The aim is to find the pressure at which Nb (bcc) reaches a Fermi velocity of 5.75 ×10⁵ m/s, to within 0.01 ×10⁵ m/s. We use PBEsol calculations, run in Quantum ESPRESSO. The workflow supports runs at 0, 1.5, 3 and 6 GPa and at no other settings.

The first run, at 0 GPa, gives 5.71 ×10⁵ m/s.

A first run at the outermost setting gave a value that was too low. The only way to go from there is toward the other end, so we tried 3 GPa next and got 5.79 ×10⁵ m/s.

A linear estimate based on the last two runs gives about 1.5 GPa. The closest available choice is 1.5 GPa, which yields 5.75 ×10⁵ m/s.

That falls within the tolerance, which finishes the search after three runs.

All of the runs mentioned above are gathered in the following table, in the order they were made.

| pressure (GPa) | mean Fermi velocity (×10⁵ m/s) |
|---|---|
| 0 | 5.71 |
| 3 | 5.79 |
| 1.5 | 5.75 |